Which of these 9 zinc vacancies has a defect formation energy of 5.33 eV, within 0.20 eV? I answered this with SevenNet-0 calculations in SevenNet, one candidate after another.

I list the outward shift of the neighbours of each candidate here, as known from earlier calculations.

```
candidate  crystal structure                                                               defect  mean outward shift of neighbours (Å)
Zn3BeO4                I-42m                           Zn vacancy (site 1 of 2), cell of 31 atoms                                  0.20
Zn2SeS                   R3m                  Zn vacancy (next to 3 S and 1 Se), cell of 27 atoms                                  0.00
Mg3ZnO4                 R-3m                                         Zn vacancy, cell of 31 atoms                                  0.08
ZnSe                   I-4m2  Zn vacancy, −1% biaxial strain in the (001) plane, cell of 31 atoms                                 -0.16
Mg2Zn3O5                 R3m                           Zn vacancy (site 2 of 3), cell of 29 atoms                                  0.29
Mg2Zn3S5                 R3m                           Zn vacancy (site 2 of 3), cell of 29 atoms                                  0.05
Mg2ZnCuO4              P-6m2                                         Zn vacancy, cell of 31 atoms                                  0.14
Mg7Zn                  P-6m2                                         Zn vacancy, cell of 47 atoms                                  0.04
MgZnCd2O4               Amm2                                         Zn vacancy, cell of 31 atoms                                  0.39
```

In earlier results for zinc vacancies, the outward shift of the neighbours and the defect formation energy mostly rise together, with a larger outward shift of the neighbours usually meaning a higher defect formation energy. This guides my choice.

Starting with the Zn vacancy in Mg2Zn3S5, I obtain a defect formation energy of 3.77 eV. The result is too low. Next is the Zn vacancy in Zn3BeO4, whose outward shift of the neighbours is larger at 0.20 Å, and it gives 4.90 eV. Going by a straight line through the last two results, the target lies near an outward shift of the neighbours of 0.26 Å. The closest remaining candidate is the Zn vacancy in Mg2Zn3O5, at 0.29 Å, which gives 5.42 eV. I stopped here, since this crystal fits the target of 5.33 eV.